# Identifying a crystal with a prescribed minimum direct gap among crystals that contain oxygen

We searched among 10 crystals that contain oxygen for one with a minimum direct gap of 0.5 eV, within 0.1 eV, calculating the minimum direct gap with PBE in Quantum ESPRESSO for one candidate at a time. Earlier calculations provide the formation energy for each candidate, and these values are collected in the following table.

| candidate | formation energy (eV/atom) |
|---|---|
| VBi2AsO8 (I-4) | -1.5983 |
| CrCoO3 (R3c) | -1.4836 |
| GaAuO3 (C2/c) | -0.8046 |
| ZnBe5O6 (Cm) | -2.4508 |
| TiSiO4 (F222) | -2.8782 |
| AuSn2PO6 (Pmm2) | -0.9421 |
| LaAl2BiO6 (Imm2) | -2.6515 |
| HfGeN2O (Cc) | -1.2615 |
| PbTiO3 (Amm2) | -2.2885 |
| Mg2SiCO6 (R32) | -2.2255 |

Among crystals that contain oxygen, earlier results indicate that a higher formation energy is mostly accompanied by a smaller minimum direct gap. This relation was used to select the next candidate.

The initial calculation, for TiSiO4, gives 3.7 eV.

As the value lies above the target, the search continued with CrCoO3, which has a higher formation energy of -1.4836 eV/atom and gives 0.5 eV.

Its value matches the target of 0.5 eV within the tolerance, so this is the crystal that was sought.